Among 10 sheets that contain tin, a crystal with a band gap of 3.941 eV, within 0.200 eV, is sought. Each candidate is calculated in turn with r2SCAN+D3(BJ) using the unnamed code.

For each candidate, the mean nearest-neighbour distance from previous calculations is given in the table below.

```
candidate           form  mean nearest-neighbour distance (Å)
ZrSnTe4     single layer                                 2.92
Pt2Sn3S10       2 layers                                 2.47
GeSn2Se5S   single layer                                 2.58
ZnSnSe2     single layer                                 2.55
MgSn2O3         2 layers                                 2.09
NbSnS4          2 layers                                 2.47
ZrHfSn2S8       2 layers                                 2.54
ZnSn2O3         2 layers                                 2.06
SnF4        single layer                                 1.94
Pt2SnSe3S3  single layer                                 2.50
```

In earlier results for sheets that contain tin, the band gap is mostly smaller when the mean nearest-neighbour distance is larger. This relation is used to select the next candidate.

Candidate 1 is ZrSnTe4, and the result is 0.000 eV. The result is too low. The next candidate, MgSn2O3, has a smaller mean nearest-neighbour distance (2.09 Å) and gives 0.622 eV. This is below the target, so the next candidate has a smaller mean nearest-neighbour distance: SnF4, with a mean nearest-neighbour distance of 1.94 Å. It gives 5.121 eV. Linear estimation from the last two results places the target near a mean nearest-neighbour distance of 1.98 Å. The closest remaining candidate is ZnSn2O3, at 2.06 Å, which gives 1.872 eV. The search ends without a match. From the results so far and the rule that guided the search, the wanted crystal should have a mean nearest-neighbour distance between 1.94 Å and 2.06 Å, but none of the untried candidates lies in that interval. The closest result was that of SnF4, at 5.121 eV.